Finding the biaxial strain in the (0001) plane that gives Co3Cu (P-6m2) the wanted in-plane stress

At what biaxial strain in the (0001) plane does the in-plane stress of Co3Cu (P-6m2) come to -2.941 GPa, within 0.600 GPa? This is settled by calculations with UPET 0.3.1 using PET-OMat-S. In practice this question can only be addressed at -1.6, -0.8, +0.8 and +1.6 %, since these are the only settings at which runs are possible.

The search begins at -1.6 %, where the result is -6.670 GPa. The result so far was too low, and since more stretching needs more tensile stress, the next run used +0.8 %, which gave 2.833 GPa.

Linear estimation from the two most recent results places the target near -0.66 %. The closest setting on offer is -0.8 %, where the result is -3.243 GPa. This lies within the tolerance, and the search ended there.